## Finding a crystal with a chosen surface energy among films with (11-20) faces

We have 17 films with (11-20) faces and want the one whose surface energy is 2.8 J/m², give or take 0.1 J/m². Each candidate is calculated separately with MACE-MPA-0 in MACE.

Earlier calculations give the following mean nearest-neighbour distances for the candidates:

```
candidate	crystal structure	film	mean nearest-neighbour distance (Å)
Cd2AsCl(11-20)	P3m1	6.7 Å	2.60
GaInSbAs(11-20)	P3m1	6.5 Å	2.55
WN(11-20)	WC type	7.2 Å	2.09
Ga2SbAs(11-20)	P3m1	4.2 Å	2.50
Li2TaSbO6(11-20)	R-3	5.2 Å	1.93
Na4HgP2(11-20)	R-3m	5.0 Å	2.63
Cs2PtC2(11-20)	P-3m1	11.5 Å	2.17
Al3NiCu(11-20)	P3m1	4.1 Å	2.43
Ta2W2CN3(11-20)	P3m1	5.8 Å	2.07
VReB4(11-20)	P-6m2	4.3 Å	1.86
CoPdO2(11-20)	R-3m	5.7 Å	1.92
InCuO2(11-20)	R-3m	6.6 Å	1.92
Mg5TeS4(11-20)	R-3m	5.7 Å	2.58
MgO(11-20)	P6_3/mmc	7.0 Å	2.00
CoNiPt2Si2(11-20)	R3m	3.9 Å	2.27
Ag3Pd(11-20)	P-6m2	7.0 Å	2.80
Ga2SbP(11-20)	P3m1	6.2 Å	2.43
```

For films with (11-20) faces, previous results suggest that the mean nearest-neighbour distance and the surface energy tend to move in opposite directions. So a candidate with a larger mean nearest-neighbour distance is likely to have a lower surface energy. For Cs2PtC2(11-20), the first one tried, the surface energy is 0.3 J/m². Too low. A smaller mean nearest-neighbour distance should help, so VReB4(11-20) is next, with a mean nearest-neighbour distance of 1.86 Å, and it gives 2.8 J/m². So this crystal is the one, found after two runs.